Which of 12 crystals of space group Cmc2_1 has a band gap of 0.625 eV, within 0.070 eV? The band gap is determined for one candidate at a time with Quantum ESPRESSO using rev-vdW-DF2. For all candidates the mean atomic mass is available in advance, as the following table shows.

| candidate | mean atomic mass (u) |
|---|---|
| SiTe | 77.8 |
| SnS | 75.4 |
| SnTe | 123.2 |
| AsP | 52.9 |
| Ge4Se3S | 69.9 |
| MgGeO2 | 32.2 |
| GeSnTe4 | 117.0 |
| AsN | 44.5 |
| ScHO2 | 19.5 |
| GaCuO2 | 41.3 |
| ZnSnO2 | 54.0 |
| HfGeTe4 | 126.9 |

Among crystals of space group Cmc2_1, earlier results indicate that a higher mean atomic mass mostly goes together with a smaller band gap, which served as a guide in selecting the next candidate.

1. The search starts with GeSnTe4, for which the calculation gives 0.000 eV.
2. The value lies below the target, which points to a candidate whose mean atomic mass is lower. For SiTe, with 77.8 u, the result is 0.302 eV.
3. Drawing a straight line through the two most recent results places the target at a mean atomic mass of roughly 35.9 u, which leads to MgGeO2 (32.2 u) and a result of 1.847 eV.
4. On a linear estimate from the two latest results, the target corresponds to a mean atomic mass of roughly 68.3 u, so Ge4Se3S (69.9 u), the closest of those left, is calculated next and yields 0.786 eV.
5. A straight line through the last two points indicates a mean atomic mass of about 75.6 u, and SnS, whose mean atomic mass of 75.4 u is the nearest among the rest, returns 0.633 eV.

The crystal thus satisfies the requirement, and the search concluded after five runs.